Selection among crystals that contain lead by elastic constant C33

Which of 10 crystals that contain lead has an elastic constant C33 of 60.87 GPa within 5.00 GPa? Candidates are calculated one at a time with MACE-MPA-0 in MACE 0.3.16. Known formation energies of the candidates, from earlier calculations, are as follows.

\begin{tabular}{lrr}
\hline
candidate & structure & formation energy (eV/atom) \\
\hline
LuTaPb2O6 & R3 & -2.488 \\
BaCa2PbSe & P4/mmm & -0.898 \\
ZrTaPb2O6 & P4/mmm & -2.388 \\
Pb2SeS & R-3m & -0.558 \\
Ba2GePbO6 & P4/mmm & -2.008 \\
Zn4PbS5 & I-4m2 & -0.681 \\
Ag2SnPbO4 & P-6m2 & -0.797 \\
ZrPbSeO2 & P4/mmm & -1.924 \\
Mg4PbSb2P2 & P4/mmm & -0.240 \\
CaPt3PbO8 & R3m & -1.195 \\
\hline
\end{tabular}

Earlier results for crystals that contain lead show that a higher formation energy mostly goes with a lower elastic constant C33. This guides the choice among crystals that contain lead.

1. First run: Mg4PbSb2P2, giving 51.61 GPa.
2. The last value is too low. Moving to a lower formation energy, the next candidate is Pb2SeS, with -0.558 eV/atom. It gives 65.69 GPa.

The target of 60.87 GPa is met by this crystal, and the search stops here.